### Finding among crystals that contain manganese a crystal with a given net spin moment per atom

Which of 8 crystals that contain manganese has a net spin moment per atom of 1.23 μB, within 0.03 μB? The net spin moment per atom is calculated for one candidate at a time with r2SCAN+rVV10 in the unnamed code.

Previous calculations have determined the density of states near the Fermi level of each candidate. These values are collected in the table below.

```json
[
  {"candidate": "MnFe3Pd2Pt2 (Pmmm)", "DOS within 0.2 eV of the Fermi level (states/eV per atom)": 0.61},
  {"candidate": "MnAl (P4/mmm)", "DOS within 0.2 eV of the Fermi level (states/eV per atom)": 0.51},
  {"candidate": "Mn3Zn2Cr3C2 (P4mm)", "DOS within 0.2 eV of the Fermi level (states/eV per atom)": 0.34},
  {"candidate": "MnGeTe3 (R-3)", "DOS within 0.2 eV of the Fermi level (states/eV per atom)": 0.37},
  {"candidate": "MnAg2Sn (Heusler)", "DOS within 0.2 eV of the Fermi level (states/eV per atom)": 0.24},
  {"candidate": "MnRh2Sn (Heusler)", "DOS within 0.2 eV of the Fermi level (states/eV per atom)": 0.29},
  {"candidate": "TiMnRh2 (Heusler)", "DOS within 0.2 eV of the Fermi level (states/eV per atom)": 0.28},
  {"candidate": "Mn2N (P-31m)", "DOS within 0.2 eV of the Fermi level (states/eV per atom)": 0.38}
]
```

The choice of candidates is guided by earlier results for crystals that contain manganese: there, a higher density of states near the Fermi level mostly comes with a larger net spin moment per atom. The search begins with MnAg2Sn, which gives 1.08 μB. To bring the value up, the next candidate should have a higher density of states near the Fermi level. The choice is MnRh2Sn, at 0.29 states/eV per atom, which gives 1.26 μB. This value matches 1.23 μB within the tolerance, so this crystal is the one that was looked for.